Screening crystals of three elements for a target maximum zone-centre phonon frequency without LO shift

One of 10 crystals of three elements is wanted whose maximum zone-centre phonon frequency without LO shift is 461 cm⁻¹ within 10 cm⁻¹. The maximum zone-centre phonon frequency without LO shift comes from HISS runs in the unnamed code, one crystal per run. The candidates and their mean nearest-neighbour distances, as obtained in earlier calculations:

```
candidate,structure,mean nearest-neighbour distance (Å)
AlCuS2,I-42d,2.27
TaNbW2,Heusler,2.78
V6SnPb,Pm-3,2.52
Bi2SeO2,I4/mmm,2.49
ScIn3N4,P-43m,2.11
Mg2Sc6N,Fm-3m,2.43
Mg2Sc6O,Fm-3m,2.44
Nb2PtSi2,Immm,2.46
BaSr3O4,Pm-3m,2.62
CoPtO2,R-3m,1.91
```

The mean nearest-neighbour distance serves as a guide here, since earlier results for crystals of three elements show that a larger mean nearest-neighbour distance mostly comes with a lower maximum zone-centre phonon frequency without LO shift.

1. CoPtO2 comes first and gives 813 cm⁻¹.
2. Too high, so next comes a crystal with a larger mean nearest-neighbour distance: Mg2Sc6N, at 2.43 Å. It gives 388 cm⁻¹.
3. A straight line through the last two results gives a target mean nearest-neighbour distance of about 2.34 Å. AlCuS2, at 2.27 Å, is the closest one left and yields 455 cm⁻¹.

The crystal fits the target 461 cm⁻¹. The search is finished.